Here's a search for the strain along [100] under uniaxial stress at which GaInTeS (Pmn2_1) has a volume per atom of 25.321 Å³ (tolerance 0.006 Å³). All runs are PET-OMAD-S, done in UPET. The calculations can only be done at -3, -1.5, 0, +1.5 and +3 %. Any answer has to come from that set.

Starting at -1.5 %, the result is 25.237 Å³.

As the value is too low and stretching a crystal usually gives it more volume, the search shifts to 0 %. That run gave 25.282 Å³.

Drawing a straight line through the last two results puts the target at roughly +1.3 %. The closest available setting, +1.5 %, gives 25.309 Å³.

Still not there, though the change went the right way. The next run, at +3 %, gives 25.325 Å³.

Good enough, as it's inside the tolerance, and the search ends there.